The task: find, among 16 crystals that contain lead, a crystal whose formation energy is -0.813 eV/atom, within 0.100 eV/atom. Each candidate gets its own MACE-MPA-0 calculation in MACE 0.3.16.

The next table collects the volume per atom for each candidate, as found in earlier calculations.

```
candidate,structure,volume per atom (Å³)
Sn2PbSeS2,Cmcm,26.8
MgPbSe2,R-3m,25.5
ZnPb3,P6_3/mmc,28.5
SnPb2Se3,P-3m1,29.4
ZrHf2Pb3O9,Cmm2,14.8
BaSrPb2O6,P4mm,16.2
SnPbSO2,P4/mmm,17.8
CaAl2PbO6,P4/mmm,11.0
Ca2SnPbO6,Pmm2,15.8
Ru3PbO8,C2/m,11.9
RbPb2AsBr2,P-6m2,35.3
BePbN2,I-42d,12.0
SrTi2PbO6,Cmcm,12.4
SrHf2PbO6,P4/nbm,14.1
EuHfTiPbO6,F-43m,13.3
Ge2SnPbSe4,P4/mmm,26.0
```

The choice follows a trend seen in earlier results for crystals that contain lead. Those with a larger volume per atom mostly have a higher formation energy.

1. We begin the search with SrHf2PbO6 and obtain -3.142 eV/atom.
2. That is too low, so we turn to a crystal with a larger volume per atom: SnPb2Se3, with 29.4 Å³. It gives -0.528 eV/atom.
3. Joining the last two results with a straight line, we expect the target near a volume per atom of 27.7 Å³. The nearest candidate left is ZnPb3, with 28.5 Å³. It yields 0.123 eV/atom.
4. ZnPb3 goes the wrong way. The rule of thumb fails here, and other factors besides the volume per atom matter. We need a lower value, so we choose MgPbSe2, with a smaller volume per atom of 25.5 Å³. Its result is -0.871 eV/atom.

The result lies within the tolerance of the target, which makes this the crystal we seek.